The question for this part of the work was which of 13 crystals with the antifluorite structure reaches a density of 7.7 g/cm³, within 0.2 g/cm³. We answered it with PBE calculations in the unnamed code, one candidate after another. For each candidate we already had the mean atomic mass, as shown in the following table.

| candidate | mean atomic mass (u) |
|---|---|
| V2Si | 43.3 |
| Cd2Mo | 106.9 |
| Li2S | 15.3 |
| Zr2Mo | 92.8 |
| Nb2B | 65.5 |
| Mo2Ge | 88.2 |
| Al2Pt | 83.0 |
| Ca2C | 30.7 |
| Rb2Ir | 121.1 |
| Pt2S | 140.7 |
| Na2Zr | 45.7 |
| Al2Ga | 41.2 |
| Sn2F | 85.5 |

Among crystals with the antifluorite structure, a higher mean atomic mass has generally gone together with a higher density in earlier results, so the search was steered accordingly.

Our starting point was Al2Ga, for which the calculation gave 3.5 g/cm³. Since the value lay below the target, the next candidate was Mo2Ge, which has a higher mean atomic mass of 88.2 u, and its calculation returned 8.3 g/cm³. A straight line through the last two results puts the target at a mean atomic mass of about 82.3 u. Of the remaining candidates, Al2Pt comes nearest with 83.0 u, and it gave 7.9 g/cm³. The calculation for Al2Pt gave 7.9 g/cm³, which satisfies the target of 7.7 g/cm³. In total the search took three runs.